Finding the pressure at which MgZn2O3 (Imm2) has a given volume per atom

Find the pressure for which the volume per atom of MgZn2O3 (Imm2) equals 11.48 Å³, within 0.07 Å³. The calculations use PBE and run in VASP 6.6.1. The runs can be done at 0, 5, 10, 15 and 20 GPa. No other settings are possible.

Start with 0 GPa. The calculation returns 12.31 Å³.
The value so far is too high. We know that pressure lowers the volume per atom. So the next setting is 10 GPa, on the side this points to. It gives 11.49 Å³.
The target of 11.48 Å³ is reached within the tolerance. The search ends after two runs.